The task is to find which of 13 films that contain palladium has a maximum atomic spin moment of 3.083 μB, within 0.100 μB. The maximum atomic spin moment is calculated for one candidate at a time, with r2SCAN in VASP. Before these calculations, the structures had been relaxed with PBE.

Earlier calculations supply the density of states near the Fermi level. The table gives it for every candidate.

| candidate | crystal structure | film | DOS within 0.2 eV of the Fermi level (states/eV per atom) |
|---|---|---|---|
| Fe3Pd(111) | Cu3Au type | 6.5 Å | 1.062 |
| Co2Pd(11-20) | CdI2 type | 3.9 Å | 0.946 |
| MnCoPd2(110) | Pmmm | 4.4 Å | 0.526 |
| CoNiPd(11-20) | P3m1 | 5.3 Å | 0.889 |
| FePd(11-20) | R-3m | 8.1 Å | 0.715 |
| Ni3Pd(111) | Cu3Au type | 4.2 Å | 1.172 |
| Ni3Pd2(001) | C2/m | 10.9 Å | 1.056 |
| Ni2Pd(10-10) | CdI2 type | 4.6 Å | 0.956 |
| FePd3(111) | Cu3Au type | 9.0 Å | 0.640 |
| Ni3Au3Pd2(111) | – | 8 Å, Au at the surface | 0.816 |
| Pd5Ru(10-10) | – | 14 Å, Ru at the surface | 1.118 |
| Fe2Ni2Pd(100) | – | 7 Å, Pd at the surface | 0.796 |
| CoNi3Pd2(010) | Amm2 | 5.6 Å | 1.140 |

The candidates are films that contain palladium. For such films that contain palladium, earlier results link a higher density of states near the Fermi level with a smaller maximum atomic spin moment in most cases. The choice relies on this link.

A first calculation for Pd5Ru(10-10) gives 2.474 μB.

The result is below the target. So a crystal with a lower density of states near the Fermi level comes next: Ni3Pd2(001), at 1.056 states/eV per atom. It yields 0.986 μB.

For Ni3Pd2(001), the value went the wrong way. The rule of thumb failed here. The density of states near the Fermi level alone does not decide. The search continues. Since the value is too low, the search moves to a lower density of states near the Fermi level. The next candidate is FePd(11-20), with 0.715 states/eV per atom. It gives 3.240 μB.

A linear estimate from the last two results points to a density of states near the Fermi level near 0.739 states/eV per atom. The closest candidate left is Fe2Ni2Pd(100), with 0.796 states/eV per atom. Its result is 3.160 μB.

That is the crystal looked for. No further candidates are needed.